The task is to find which of 8 tantalum-doped crystals has a change in volume per atom of 0.8 %, within 0.1 %. The change in volume per atom is calculated for one candidate at a time with LDA in Quantum ESPRESSO. Earlier calculations provide the distance to the site's neighbours for the candidates as follows.

| candidate | crystal structure | defect | mean distance to neighbours (Å) |
|---|---|---|---|
| WMoSe4 | P-6m2 | Ta-doped, cell of 24 atoms | 2.533 |
| HfTiC2 | R-3m | Ta-doped, cell of 28 atoms | 2.191 |
| NaNbO3 | R3c | Ta-doped, cell of 40 atoms | 1.975 |
| WMoO6 | P4mm | Ta-doped, cell of 32 atoms | 1.962 |
| HfN | rock salt | Ta-doped, cell of 32 atoms | 2.234 |
| TiNbPb2O6 | P4/mmm | Ta-doped, cell of 40 atoms | 1.976 |
| TiSiO4 | Cmmm | Ta-doped, cell of 24 atoms | 1.961 |
| ZrGeO4 | I-4m2 | Ta-doped, cell of 30 atoms | 1.974 |

Among tantalum-doped crystals, a larger distance to the site's neighbours mostly goes with a smaller change in volume per atom, according to earlier results. This guides the choice of candidates.

Calculation of Ta-doped NaNbO3 comes first and gives 0.0 %. To raise the result, the search moves to a smaller distance to the site's neighbours, choosing Ta-doped TiSiO4 (1.961 Å). Its result is 1.9 %. Since the value is above the target, a crystal with a larger distance to the site's neighbours is chosen next. This is Ta-doped ZrGeO4, at 1.974 Å, and it gives 0.8 %. The result is close enough to the target, and the search stops at this crystal.